The strain along [100] under uniaxial stress is adjusted until the band gap of CdZnS2 (P-4m2) lies within 0.01 eV of 1.27 eV. Each run uses PBE as implemented in VASP. Runs could be carried out at -4.5, -3, -1.5 and 0 % and at no other setting.

At 0 %, the result is 1.36 eV. The first run was made at an extreme setting. Its result was too high. This left only the settings on one side as candidates. The next choice was -3 %, which gave 1.27 eV. The result meets the target of 1.27 eV within the tolerance. No further run is needed, and the search ends after two runs.